## Screening crystals of space group R3m that contain arsenic for a target lattice parameter a

We screen 11 crystals of space group R3m that contain arsenic for a lattice parameter a of 4.07 Å, within 0.02 Å, calculating one candidate after another with LAK in VASP 6.6.1.

Known values of the mean atomic mass for the candidates:

```
candidate,mean atomic mass (u)
Al2AsP,39.96
GaAlAs2,61.64
Mg2AsCl,39.75
InBSbAs,80.58
CuSiAsS,49.65
Ga2AsP,61.34
AlIn4As5,86.09
In2AsP,83.88
AlIn6As7,88.60
MgSiAsP,39.57
AlInSbAs,84.62
```

For crystals of space group R3m that contain arsenic, earlier results show mean atomic masses and lattice parameters a rising together in most cases, and the choice of candidates follows this.

The first candidate is AlIn4As5, with a lattice parameter a of 4.33 Å. This is too high, so a crystal with a lower mean atomic mass is next: Ga2AsP, at 61.34 u. It gives 3.99 Å. Linear estimation from the last two results suggests a mean atomic mass near 67.16 u. Among the remaining crystals, GaAlAs2 with 61.64 u is closest and gives 4.07 Å. The result is within tolerance, and the search ends with this crystal after three runs.